At which biaxial strain in the (0001) plane does the density of CoAg (P3m1) reach 9.67 g/cm³, within 0.01 g/cm³? Calculations with SevenNet-l3i5 in SevenNet are used to find it. No settings other than -1.5, -1, -0.5 and 0 % can be run.

Starting at 0 % gives 9.61 g/cm³. The result so far is too low, and stretching a crystal usually lowers its density. This points to -0.5 %. Result: 9.67 g/cm³. This matches the target within tolerance. Two runs in total.